### Finding the biaxial strain in the (110) plane that gives Sr2GaSbO6 (Fm-3m) a chosen minimum direct gap

We want to find the biaxial strain in the (110) plane at which Sr2GaSbO6 (Fm-3m) has a minimum direct gap of 1.4 eV, give or take 0.1 eV. To do so, we run calculations with rSCAN in VASP. Before these calculations, each structure was relaxed with another method, PBEsol. The calculations can only be carried out at a fixed set of settings, namely -1, 0, +1 and +2 %.

Starting at 0 %, the calculation returns 1.8 eV. That is too high, and a single run does not show which way to move, so a second run is made at +2 %. It gives 1.4 eV. With this, the target of 1.4 eV is met within the tolerance, and no further runs are needed.